# On the share of Mg replaced by Cd required for a given band gap of Mg5ZnO6 (P31m)

To find the share of Mg replaced by Cd at which Mg5ZnO6 (P31m) has a band gap of 0.873 eV (within 0.200 eV), I ran a series of HSE03 calculations in VASP. The crystal structures had been relaxed with PBEsol before these calculations. Please keep in mind that only 0, 20, 60, 80 and 100 % can be computed. Intermediate settings are not accessible.

At 80 %, the calculation gives 1.553 eV. Too high, but with only one run the direction is unknown. A run at 100 % gave 1.003 eV. The result is within the tolerance, which ends the search after two runs.